For TaC (rock salt), we vary the share of Ta replaced by W and calculate the volume per atom with PET-OMAD-S in UPET until it meets 10.842 Å³, within 0.030 Å³. Only the settings 0, 25, 50, 75 and 100 % are available for runs.

We start at 25 % and obtain 10.774 Å³.

This is too low, and one run does not show which way to move, so the second run goes to 0 %. It gives 10.941 Å³. Both neighbouring settings, 0 % and 25 %, miss the tolerance, although their results lie on either side of the target of 10.842 Å³. Of the two, 25 % is closer, with 10.774 Å³. A linear estimate puts the target at about 15 %.